For Rh3Si2 (P-3m1), we search for the biaxial strain in the (0001) plane that gives a minimum optical phonon frequency of 175.5 cm⁻¹, within 0.4 cm⁻¹. Each run uses MACE-MPA-0 in MACE. We pick the answer from -2, -1, 0, +1 and +2 %, because those are the only settings we can run.

At 0 %, the first calculation yields 171.7 cm⁻¹. The result falls short, and a single run does not tell us which way to move. A run at +2 % gives 162.9 cm⁻¹. Fitting a straight line to the last two runs puts the target near −0.9 %. We take −1 %, the closest setting, which yields 174.7 cm⁻¹. Since the last step helps but is too small, we go on to −2 % and obtain 176.9 cm⁻¹. Between −2 % and −1 % there is no further setting to try, and neither result falls within the tolerance of the target. The best we have is −1 %, which gives 174.7 cm⁻¹. Interpolating linearly, 175.5 cm⁻¹ would lie at about −1.4 %.